Selection of a crystal by minimum direct gap from crystals that contain sulfur

The target was a minimum direct gap of 0.53 eV, within 0.09 eV, among 14 crystals that contain sulfur. Each candidate was calculated separately with optB88-vdW in CP2K. The geometries used here came from an earlier relaxation with PBEsol. Each candidate was listed with its mean atomic mass, which was known beforehand.

```
candidate    structure  mean atomic mass (u)
ZrS2            P2_1/c                    52
Cd10Se9S            Cm                    93
In2S3             R-3c                    65
Nb2ZnCdS7           C2                    53
Mg2Zn3Se2S3        R3m                    50
LiGaS2          Pna2_1                    35
ZnCd4Se3S2        Imm2                    82
TiAg4S4          I-42m                    68
BiSbS3              C2                    85
MgCd3Se3S          R3m                    79
Li6HS2I             C2                    23
FeS2              Pnnm                    40
Li4TiS4          I-42m                    23
Hf4SeS7            R3m                    85
```

Since earlier results for crystals that contain sulfur had mostly paired a higher mean atomic mass with a smaller minimum direct gap, this relation was used to pick the next candidate.

First, Nb2ZnCdS7 was calculated, giving 0.71 eV.

The result exceeded the target, and In2S3, whose mean atomic mass was 65 u, was chosen for its higher mean atomic mass. It gave 0.68 eV.

The value lay above the target. MgCd3Se3S, with a higher mean atomic mass of 79 u, was calculated next and gave 0.87 eV.

MgCd3Se3S did not follow the expected trend. Its result lay further from the target, showing that more than the mean atomic mass mattered, and the search continued from there. Since the value was above the target, the search moved to a higher mean atomic mass with BiSbS3, at 85 u, which gave 1.19 eV.

The result for BiSbS3 moved away from the target, against the rule of thumb, so the mean atomic mass was not all that counted. The search went on. Since the value was above the target, the search moved to a higher mean atomic mass with Cd10Se9S, at 93 u, which gave 0.55 eV.

Cd10Se9S met the target with 0.55 eV, after five runs.